At which strain along [100] under uniaxial stress does the uniaxial stress of MnCoB2 (Pmn2_1) hit −1.7 GPa, within 0.4 GPa? We find out by running PBEsol calculations in VASP. We can run the calculations at -1, -0.5, +0.5 and +1 % and at no other settings.

First up is −1 %, giving −3.7 GPa.

So far the result is too low. We know that more stretching needs more tensile stress, so that points to +0.5 % as the next setting. It gives 1.8 GPa.

From the last two runs, a linear estimate lands at about −0.45 %. The closest setting we can use is −0.5 %. Result: −1.8 GPa.

That is inside the tolerance, so the search stops here after three runs.